# Searching among point defects in crystals that contain boron for a target maximum gap near the Fermi level

Which of 12 point defects in crystals that contain boron has a maximum gap near the Fermi level of 3.447 eV, to within 0.100 eV? To answer this, the maximum gap near the Fermi level is calculated with PBE in VASP for one candidate at a time. For each candidate, the distance to the site's neighbours has been determined in earlier calculations. These values are collected below.

```
candidate,crystal structure,defect,mean distance to neighbours (Å)
BSb,–,"Ge-doped, sheet, cell of 32 atoms",2.68
AlGaInBP4,Pm,"Cd-doped, cell of 32 atoms",2.47
Al2BAs3,P3m1,"Se-doped, cell of 24 atoms",2.18
BN,–,"6.25% C, sheet",1.51
GaBP2,R3m,"25% Si, +1% biaxial strain in the (0001) plane",2.29
BAs,wurtzite,"S-doped, cell of 36 atoms",2.03
BPO4,I-4,"Si-doped, cell of 30 atoms",1.63
GePbB2O6,R-3,"Bi-doped, cell of 40 atoms",2.58
AlGaB4N6,P3m1,6.25% Si,1.79
B6P,R-3m,"S-doped, cell of 28 atoms",1.89
LuScB2O6,R-3,"Ti-doped, cell of 40 atoms",2.13
GaB4P5,Cm,"Te-doped, cell of 30 atoms",2.28
```

Previous results for point defects in crystals that contain boron indicate that the maximum gap near the Fermi level is mostly smaller where the distance to the site's neighbours is larger. This relation informs the selection.

1. Ti-doped LuScB2O6 is calculated first and gives 2.996 eV.
2. Since the value falls short of the target, the next candidate should have a smaller distance to the site's neighbours. The choice falls on S-doped BAs (2.03 Å), which gives 0.929 eV.
3. Against the expected tendency, S-doped BAs lies further from the target than before. The distance to the site's neighbours evidently does not determine the outcome on its own, and the search proceeds. Being too low, this value points to a crystal with a smaller distance to the site's neighbours. BN with 6.25% C, with 1.51 Å, is calculated next and gives 3.470 eV.

This identifies the crystal sought, and the search concludes after three runs.